The question was which of 9 films that contain silicon has an ionisation energy of 4.40 eV, within 0.08 eV. The ionisation energy had to be calculated with LDA in VASP for one candidate at a time. Before these calculations, the structures were relaxed with r2SCAN.

The following table gives the band gap of the candidates, taken from earlier calculations.

```
candidate       crystal structure              film  band gap (eV)
MgSiN2(11-20)                R-3m             7.1 Å          1.374
Si2Ge(010)                   Imm2  11.7 Å, H-capped          0.853
Si3Ge4C(11-20)               P3m1             3.7 Å          0.695
GeSiC2(100)                 P-4m2  11.0 Å, H-capped          1.817
TiSiC2(11-20)                P3m1             9.7 Å          0.890
Y2Si2O7(010)               P2_1/c             5.4 Å          3.553
SiGe(110)             zinc blende  15.7 Å, H-capped          0.775
Al2SiGeO7(010)                 Cm            11.8 Å          2.904
Si3Sn(100)                   P2/m  17.1 Å, H-capped          0.282
```

In earlier results for films that contain silicon, the band gaps and ionisation energies mostly rise together, a larger band gap going with a higher ionisation energy. I used this when choosing among the candidates. The first candidate was TiSiC2(11-20), for which the ionisation energy came out as 4.50 eV. As the value was too high, I moved to SiGe(110), whose band gap of 0.775 eV is smaller. It gave 4.51 eV. The value for SiGe(110) departed from the target rather than approaching it. The band gap therefore cannot be all that matters, but the search continued. To bring the value down, the next crystal needed a smaller band gap. I took Si3Ge4C(11-20), with 0.695 eV, and the result was 5.04 eV. With Si3Ge4C(11-20) the result moved the wrong way, contrary to expectation from the band gap. Other factors evidently play a part, and I carried on with the search. To bring the value down, the next crystal needed a smaller band gap. I took Si3Sn(100), with 0.282 eV, and the result was 4.47 eV. This crystal is therefore the one sought, found after four runs.